The question here is at which number of layers the ionisation energy of PbO (P4/nmm) reaches 4.291 eV, within 0.030 eV. We answer it with r2SCAN+rVV10 calculations in VASP. The geometries were taken from an earlier relaxation with rev-vdW-DF2. The available settings for this search are 1, 2, 3 and 5 layers, so the answer has to be taken from these alone.

At 1 layer, the starting point, the result is 4.828 eV. Since the value from the first run is too high and that run already used the end of the range, every remaining candidate lies on one side. The next candidate, 2 layers, gives 4.482 eV.

The last step went the right way but not far enough, so the next run is at 5 layers, further on. It gives 4.302 eV. Since this matches the target of 4.291 eV within the tolerance, no further runs are needed.